A search among crystals of space group R-3c for a given volume per atom: progress report

The question is which of 14 crystals of space group R-3c has a volume per atom of 15.32 Å³, within 0.30 Å³. We calculate the volume per atom with PBEsol in SIESTA 5.4.2, one candidate at a time. Below is the mean atomic mass of each candidate, which is available before any of the new calculations.

\begin{tabular}{lr}
\hline
candidate & mean atomic mass (u) \\
\hline
Sc2O3 & 27.58 \\
NiH3 & 15.43 \\
Y2O3 & 45.16 \\
LaGaO3 & 51.33 \\
LiBiO3 & 52.78 \\
ScBO3 & 20.75 \\
Lu2O3 & 79.59 \\
TaAgO3 & 67.36 \\
La2O3 & 65.16 \\
FeCO3 & 23.17 \\
Ag2F3 & 54.55 \\
VBO3 & 21.95 \\
Ag2Cl3 & 64.42 \\
LaCoO3 & 49.17 \\
\hline
\end{tabular}

A useful guide comes from earlier results for crystals of space group R-3c: where the mean atomic mass is higher, the volume per atom is mostly larger as well.

For the first candidate, NiH3, the result is 5.74 Å³. That is too low, so the next candidate should have a higher mean atomic mass. We chose Ag2Cl3, whose mean atomic mass is 64.42 u, and it gives 22.47 Å³. Drawing a straight line through the last two results, we expect the target at a mean atomic mass of roughly 43.48 u. Y2O3, with 45.16 u, is the nearest remaining candidate and gives 14.29 Å³. From a linear estimate through the last two points, the target corresponds to a mean atomic mass near 47.59 u. The closest candidate left is LaCoO3, at 49.17 u, which yields 10.86 Å³. Against the rule of thumb, LaCoO3 takes us further from the target. Clearly the mean atomic mass is not the only factor. Since the value is too low, we picked Ag2F3, which has a higher mean atomic mass of 54.55 u. The result is 15.26 Å³. This is within the tolerance, so this crystal is the one sought.